### On the band gap of crystals of four elements and the search for a target value

The aim is to find, among 12 crystals of four elements, a crystal whose band gap equals 0.9 eV to within 0.2 eV. Candidates are evaluated successively by HSEsol calculations with VASP. Structural relaxation preceded the present calculations and was carried out with PBEsol. For every candidate, the mean atomic mass is available beforehand and is summarized in the table.

| candidate | structure | mean atomic mass (u) |
|---|---|---|
| ZrTiPb2O6 | P4/mbm | 64.9 |
| Al2GaSbAs2 | P3m1 | 65.9 |
| LuScP2O8 | I-4m2 | 34.2 |
| KHfPBr2 | P-6m2 | 81.7 |
| ScAlInN3 | P3m1 | 38.1 |
| Cd2GeSnP4 | I-4 | 67.5 |
| Sc2TiBiO6 | R3 | 44.3 |
| SrCaTi2O6 | Cmcm | 31.9 |
| BaSnB2O6 | R-3 | 37.4 |
| Lu2GaInO6 | P-6m2 | 63.0 |
| Zr2HfTiO8 | Amm2 | 44.7 |
| Sc3AlIn2N6 | P3m1 | 39.6 |

Within crystals of four elements, a higher mean atomic mass has mostly been found together with a smaller band gap in previous results, and this observation informs which candidate is examined next.

Calculation of the band gap of SrCaTi2O6, the first candidate, gives 3.5 eV.

The result being too high, the search proceeds to Lu2GaInO6, whose mean atomic mass of 63.0 u is higher. It returns 3.7 eV.

Contrary to the rule of thumb, Lu2GaInO6 moved the result away from the target. Evidently the mean atomic mass does not account for everything, and the search goes on. With the result too high, KHfPBr2 is selected for its higher mean atomic mass (81.7 u). Its calculated value is 1.0 eV.

This crystal is therefore the one sought, and the search ends after three runs.